We have 12 crystals of space group I4/mmm that contain oxygen. We want one whose elastic constant C11 is 167.74 GPa, give or take 8.00 GPa. Candidates are calculated one by one with MACE-MPA-0 in MACE. We start from known values. Earlier calculations give the mean nearest-neighbour distance listed here for each candidate.

| candidate | mean nearest-neighbour distance (Å) |
|---|---|
| Sr3Rh2O7 | 2.1460 |
| Bi2SeO2 | 2.5349 |
| Sr2AlO4 | 2.1213 |
| Zr2Hf3O10 | 2.2059 |
| ZnCd4O5 | 2.2582 |
| Zr3Hf2O10 | 2.2134 |
| Bi2SO2 | 2.5004 |
| Bi2TeO2 | 2.5755 |
| YAgPt2O4 | 2.0519 |
| Ce2CuO4 | 2.1981 |
| Y2CoO4 | 2.0401 |
| Sr8Sb4H2O | 2.7770 |

Earlier work on crystals of space group I4/mmm that contain oxygen helps here. In those crystals, the elastic constant C11 mostly falls as the mean nearest-neighbour distance rises. So we pick candidates accordingly. First up is Zr2Hf3O10, with a result of 365.09 GPa. This is above the target. Next comes Bi2TeO2, whose mean nearest-neighbour distance is larger: 2.5755 Å. It gives 142.81 GPa. A straight line through the last two results puts the target at a mean nearest-neighbour distance of about 2.5340 Å. Of the candidates left, Bi2SeO2 comes nearest, at 2.5349 Å, and it gave 149.19 GPa. A smaller mean nearest-neighbour distance should bring the value up. So we try Bi2SO2, at 2.5004 Å. The result is 164.74 GPa. That is the crystal we wanted. It took four runs.